## Step by step: setting the volume per atom of In2AsP (P-4m2) with the biaxial strain in the (001) plane

For In2AsP (P-4m2), we want to find the biaxial strain in the (001) plane at which the volume per atom comes to 27.126 Å³, within 0.030 Å³. We answer this with calculations using PBEsol in GPAW. Only the following settings are open to us for calculations: 0, +0.75, +1.5 and +2.25 %. Any answer must come from one of these.

The search starts at 0 %, where the result is 26.619 Å³.

At this point the result is too low. Here a basic fact helps us: stretching a crystal usually gives it more volume. Following it, we choose +0.75 % for the next run and obtain 26.793 Å³.

If we draw a straight line through the last two results, it meets the target at roughly +2.19 %. We take the closest available setting, +2.25 %, and get 27.124 Å³.

With 27.124 Å³ at +2.25 %, we have met the target of 27.126 Å³. The search took three runs.